Adjusting thickness of a film with (100) faces to reach a target mean nearest-neighbour distance in AlBN2 (Pmn2_1)

Target: a mean nearest-neighbour distance of 1.5813 Å for AlBN2 (Pmn2_1), within 0.0020 Å. Setting varied: thickness of a film with (100) faces. Method: PET-MAD-S 1.6 in UPET. Keep in mind that the calculations are available at 4.2, 7.1, 9.9 and 12.7 Å and at no other settings.

A first calculation at 12.7 Å returns 1.6173 Å. Starting from an extreme setting, the first result was too high. Settings on that side are exhausted by definition, so we move inward to 7.1 Å. The result there is 1.6002 Å.

Right direction, not far enough. At 4.2 Å, further along, we get 1.5807 Å. This is acceptably close to the target of 1.5813 Å, so the search is complete.